For CdGeS2 (I4/mcm), the biaxial strain in the (001) plane is sought at which the density equals 3.90 g/cm³, within 0.01 g/cm³. Calculations with rev-vdW-DF2, carried out in Quantum ESPRESSO 7.5, provide the answer. Calculations can be performed only at the following settings: 0, +1.2, +2.4 and +3.6 %.

A first calculation at 0 % yields 4.00 g/cm³. The value obtained so far is too high. Since stretching a crystal usually lowers its density, the next run is made at +2.4 %, which gives 3.82 g/cm³. A straight line through the last two runs reaches the target at about +1.3 %. The nearest available setting is +1.2 %, which gives 3.91 g/cm³. The deviation from the target is within the tolerance, and the search ends here.